Which of 10 crystals of space group P-4m2 that contain selenium gives an elastic constant C11 of 58.9 GPa? We accept results within 2.0 GPa. Calculations use PET-MAD-S 1.6 in UPET 0.3.1, one candidate at a time.

We already have formation energies for all candidates from earlier calculations. They are listed below.

| candidate | formation energy (eV/atom) |
|---|---|
| ZrSnSe4 | -0.7449 |
| ZnCdSe2 | -0.8054 |
| MgCu2Se2 | -0.5892 |
| Ca2CdSe2F2 | -2.6737 |
| Cd4TeSeS2 | -0.7269 |
| Hg4Te3Se | -0.2178 |
| Sr2CdSe2F2 | -2.7309 |
| Ba2CdSe2F2 | -2.7332 |
| InCuSe2 | -0.5545 |
| CdPbSe2 | -0.5603 |

In earlier results for crystals of space group P-4m2 that contain selenium, candidates whose formation energy is higher mostly have an elastic constant C11 that is lower. We rely on this when choosing.

Candidate 1 is Sr2CdSe2F2. It gives 105.8 GPa. This is too high. So we pick a crystal with a higher formation energy: MgCu2Se2, at -0.5892 eV/atom. It gives 104.2 GPa. The result is above the target. The next candidate should have a higher formation energy. We take Hg4Te3Se, whose formation energy is -0.2178 eV/atom, and get 60.1 GPa. This crystal meets the target of 58.9 GPa within the tolerance. We stop here, after three runs.